Screening films that contain zinc for a target ionisation energy

Here we search 12 films that contain zinc for an ionisation energy of 5.926 eV, allowing 0.070 eV either way. Every calculation is a PBE0@PBE run in GPAW 26.7.0, made for one candidate before moving on. All geometries were taken from earlier relaxations with LDA. For each candidate the band gap has been calculated before, and the values are listed in the table.

```
candidate         crystal structure                     film  band gap (eV)
Mg2ZnCdO4(11-20)               P3m1                    6.6 Å            4.0
MgZn2TeS2(010)                    –  12 Å, Te at the surface            2.8
ZnCd2Te2Se(010)                Imm2                   10.9 Å            2.6
ZnHgF4(100)                    Cmmm                   14.0 Å            4.3
ZnGeAs2(110)                  I-42d                    7.9 Å            1.6
MgZn2SeS2(010)                    –  12 Å, Se at the surface            4.1
ZnCd2Te2S(010)                 Imm2                    8.6 Å            2.5
ZnCdHgS3(010)                  Imm2                    7.9 Å            3.0
ZnO(100)                   P4_2/mnm                    5.6 Å            4.0
Zn2CdTe3(11-20)                P3m1                    8.7 Å            3.3
Mg3ZnO4(11-20)                 P3m1                    4.8 Å            4.8
MgZn2S3(010)                      –   12 Å, S at the surface            4.6
```

Previous results for films that contain zinc suggest that a larger band gap generally accompanies a higher ionisation energy. The choice of candidate is guided by this.

Take ZnO(100) first. Its calculated ionisation energy is 7.245 eV.

That is too high, so we turn to a crystal with a smaller band gap: ZnCdHgS3(010), whose band gap is 3.0 eV. It gives 6.737 eV.

The result is above the target. The next candidate should have a smaller band gap, and ZnCd2Te2S(010), at 2.5 eV, gives 5.932 eV.

That matches the target of 5.926 eV, so this crystal is the one sought.